This search covers 16 crystals that contain manganese. The target is a mean nearest-neighbour distance of 2.4506 Å, within 0.0300 Å. We run SevenNet-l3i5 in SevenNet 0.13.0 for one candidate at a time.

The table below lists the known mean atomic mass of each candidate.

```json
[
  {"candidate": "Mn3Fe2RuAs3", "structure": "Amm2", "mean atomic mass (u)": 67},
  {"candidate": "Zr3Mn3Ir3Si2Ge", "structure": "Imm2", "mean atomic mass (u)": 95},
  {"candidate": "SrMnWO6", "structure": "P312", "mean atomic mass (u)": 47},
  {"candidate": "KYMn2O6", "structure": "P-6m2", "mean atomic mass (u)": 33},
  {"candidate": "BaMnCu2", "structure": "P4/mmm", "mean atomic mass (u)": 80},
  {"candidate": "MnCoNi3Pt3", "structure": "P-4m2", "mean atomic mass (u)": 109},
  {"candidate": "VMn3N", "structure": "Pm-3m", "mean atomic mass (u)": 46},
  {"candidate": "Sc2MnFeSi2", "structure": "P-4m2", "mean atomic mass (u)": 43},
  {"candidate": "MnCu3O4", "structure": "Fmmm", "mean atomic mass (u)": 39},
  {"candidate": "Mn3Fe3Sn2", "structure": "P-6m2", "mean atomic mass (u)": 71},
  {"candidate": "MnPtTe2", "structure": "P-3m1", "mean atomic mass (u)": 126},
  {"candidate": "MnSb", "structure": "zinc blende", "mean atomic mass (u)": 88},
  {"candidate": "MnFeCo3Ni3", "structure": "P4mm", "mean atomic mass (u)": 58},
  {"candidate": "Mn2ZnNi4Si", "structure": "R-3m", "mean atomic mass (u)": 55},
  {"candidate": "Na4MnTe2Cl2", "structure": "I4/mmm", "mean atomic mass (u)": 53},
  {"candidate": "MnPd3", "structure": "I4/mmm", "mean atomic mass (u)": 94}
]
```

This rule holds for crystals that contain manganese in earlier results: if the mean atomic mass is higher, the mean nearest-neighbour distance is mostly larger too. It guides the search.

First we calculate Mn2ZnNi4Si. Its mean nearest-neighbour distance is 2.4197 Å. The result is too low. Next comes a crystal with a higher mean atomic mass. We take MnFeCo3Ni3 (58 u) and get 2.4558 Å. So this crystal is the one we wanted. We stop.